Which thickness of a film with (100) faces gives LaZnPO (P4/nmm) a mean nearest-neighbour distance of 2.3279 Å, to within 0.0020 Å? We find out by calculating with r2SCAN in the unnamed plane-wave code. The runs are limited to 6, 8, 10 and 12 Å, and nothing in between.

The first run, at 6 Å, gives 2.3195 Å. Starting at an end of the range, we get a value that is too low. That leaves one direction to search in. 10 Å comes next and gives 2.3476 Å. The target falls between what we get at 6 Å and at 10 Å. We try 8 Å, in between, and it gives 2.3267 Å. We are within the tolerance now, so we can stop. In total it takes three runs.